At which strain along [110] under uniaxial stress does the volume per atom of CuSe (P4/nmm) come to 18.358 Å³, within 0.007 Å³? We answer this with PBE+D3(BJ) calculations in CP2K. Calculations are available only at -0.8, 0, +0.8 and +1.6 %.

The calculation at 0 %, the starting point, gives 18.264 Å³. It is known that stretching a crystal usually gives it more volume. As the result was too low, the search moved to +0.8 % and obtained 18.313 Å³. The linear estimate from the last two runs places the target near +1.53 %. We run at +1.6 %, the closest available setting, and obtain 18.360 Å³. The target of 18.358 Å³ is thus met within the tolerance, and the search stops here.